At which pressure does the change in volume per atom of AlBN2 (Pmm2) reach -10.6 %, within 0.4 %? This section answers the question with r2SCAN+rVV10 calculations in VASP 6.6.1. You may choose only among 2, 4, 6 and 8 GPa, since no other settings can be run.

A first calculation at 8 GPa yields -12.5 %.

The first run used a setting at one end of the range, and its value came out too low. Only settings on one side remain, so the next run uses 6 GPa. It gives -10.4 %. Since this is close enough to -10.6 %, the search is complete.